The aim here is to find the biaxial strain in the (111) plane at which AgCl (rock salt) has a volume per atom of 21.402 Å³ to within 0.007 Å³. We address this with r2SCAN in GPAW 26.7.0. Runs are available at 0, +0.8, +1.6 and +2.4 % and at no other settings.

The first run, at 0 %, gives 21.307 Å³.
The value so far is too low. Since stretching a crystal usually gives it more volume, the next run moved to +0.8 %, which gave 21.362 Å³.
The linear estimate based on the last two runs is about +1.38 %. Running at +1.6 %, the nearest setting on offer, gives 21.399 Å³.
This is within the tolerance of the target value, so the search ends here after three runs.